**Search over biaxial strain in the (100) plane for a chosen mean nearest-neighbour distance of Sr2CaTi2O7 (I4mm)**

This search looks for the biaxial strain in the (100) plane that brings the mean nearest-neighbour distance of Sr2CaTi2O7 (I4mm) to 2.0942 Å, to within 0.0008 Å, using rigid-ion Morse calculations in LAMMPS. The workflow accepts 0, +0.75, +1.5 and +2.25 % as settings and no others.

The search starts at 0 %, where the result is 2.0877 Å. +1.5 % is chosen next because the value is too low and stretching a crystal usually moves its atoms apart. The calculation returns 2.0990 Å. The linear estimate from the last two runs is about +0.86 %. The run at +0.75 %, the closest available setting, gives 2.0941 Å. This value is close enough to the target, and the search stops here.